Using PBE in Quantum ESPRESSO, runs at several settings of pressure are made until the volume per atom of In2SbAs (P-4m2) lies within 0.3 Å³ of 32.1 Å³. At settings other than 0, 2, 4 and 6 GPa, no runs are possible.

The first run, at 0 GPa, gives 32.9 Å³. Next step: 2 GPa, chosen because the value is too high and pressure lowers the volume per atom. This run gives 31.6 Å³. Neither 0 GPa nor 2 GPa gives a result within the tolerance, although the target of 32.1 Å³ lies between them and no setting exists in between. The nearer one is 2 GPa, which gives 31.6 Å³. Interpolating linearly, the target would be reached at about 1.2 GPa.